Our task is to find the pressure at which TiRu (CsCl type) has an elastic constant C44 of 99 GPa, within 1 GPa. We shall do this by running PBEsol calculations in Quantum ESPRESSO. Only the following settings are available for the runs: 0, 3, 6 and 9 GPa.

Our first calculation is at 0 GPa. The result is 94 GPa. As the first run was made at an end of the range and fell short, there is just one direction left to explore. Trying 6 GPa gives 102 GPa.

Fitting a straight line to the last two runs puts the target at about 3.8 GPa. Running at the nearest available setting, 3 GPa, we obtain 98 GPa. This is near enough to 99 GPa, so we stop after three runs.